The question was at which biaxial strain in the (0001) plane the strain normal to the plane of SiO2 (P3_221) reaches -0.234 %, to within 0.020 %. I've tried to answer it with r2SCAN calculations in VASP. Bear in mind that the only settings available for runs are -1, -0.5, +0.5 and +1 %.

At -1 %, the starting point, the result was 0.260 %. Because a crystal that is stretched in a plane usually gets thinner across it, a value that is too high tells you which side of the range to search. I therefore went to +0.5 % and got -0.152 %. Drawing a straight line through the last two results gives about +0.80 % for the target. The closest setting I could use was +1 %, and there the result was -0.234 %. That falls within the tolerance, so no further runs were needed.